SnSb2Te2S2 (single layer): biaxial strain in its plane required for a given band gap

This search determined the biaxial strain in its plane at which the band gap of SnSb2Te2S2 (single layer) equalled 0.446 eV within 0.005 eV, using r2SCAN+rVV10 in VASP 6.6.1. The geometries used here came from an earlier relaxation with PBEsol. The runs were restricted to the following settings: -1, -0.5, 0, +0.5 and +1 %.

The first run, at 0 %, gave 0.489 eV. The result was too high, and by itself it could not show the direction to take. A run at -0.5 % followed and gave 0.535 eV. A straight line through the last two runs reached the target at about +0.47 %. The nearest available setting, +0.5 %, gave 0.467 eV. The straight line through the two most recent results crossed the target near +0.81 %. At +1 %, the nearest available setting, the result was 0.445 eV. The target of 0.446 eV was thereby met within the tolerance, and the search ended after four runs.